**Adjusting biaxial strain in the (001) plane to reach a target volume per atom for CaZnAg (C2/m)**

Using SIESTA with WC, we determined which biaxial strain in the (001) plane brings the volume per atom of CaZnAg (C2/m) to 21.39 Å³, allowing a deviation of 0.03 Å³. Runs are available at -1.5, -0.75, 0, +0.75 and +1.5 % and at no other settings.

Starting at -0.75 %, we obtain 20.97 Å³. The value obtained so far is too low. Since stretching a crystal usually gives it more volume, the next run was made at +0.75 %, which gives 21.32 Å³.

As the value moved towards the target without reaching it, we went on to +1.5 %, where the result is 21.49 Å³. The search ends without a setting inside the tolerance. The results for +0.75 % and +1.5 %, which are neighbours in the list of available settings, bracket the target of 21.39 Å³. The nearer result is that for +0.75 %, namely 21.32 Å³, and a straight line between the two would meet the target at about +1.06 %.